I now ask what biaxial strain in the (100) plane brings the mean nearest-neighbour distance of Cd3SeS2 (Cm) to 2.524 Å, allowing a tolerance of 0.001 Å. To find out, I carried out a series of Stillinger-Weber calculations in LAMMPS 22 Jul 2025. Calculations are available only at the following settings: -2.25, -1.5, -0.75 and 0 %.

The run at 0 %, with which I began, gives 2.541 Å. The value so far is too high. Since stretching a crystal usually moves its atoms apart, I move to -0.75 %, which gives 2.533 Å. From the last two runs, a linear estimate puts the target at roughly -1.59 %. At -1.5 %, the nearest available setting, the result is 2.524 Å. This meets the target of 2.524 Å within the tolerance, which concludes the search.